# Finding the biaxial strain in the (111) plane that gives Cs2AgBiCl6 (Fm-3m) a chosen volume per atom

For Cs2AgBiCl6 (Fm-3m), the volume per atom is to reach 30.872 Å³, within 0.050 Å³. The biaxial strain in the (111) plane needed for this is found with r2SCAN calculations in VASP. Values can be obtained at -3.6, -2.4, -1.2 and 0 %, but not in between.

Starting at 0 %, the value is 31.542 Å³. The result so far is too high. Since stretching a crystal usually gives it more volume, the next setting is -1.2 %. It gives 31.209 Å³. A linear estimate from the last two runs puts the target near -2.4 %. The closest available setting is -2.4 %, which gives 30.881 Å³. With this, the target is reached. Three runs were needed in total.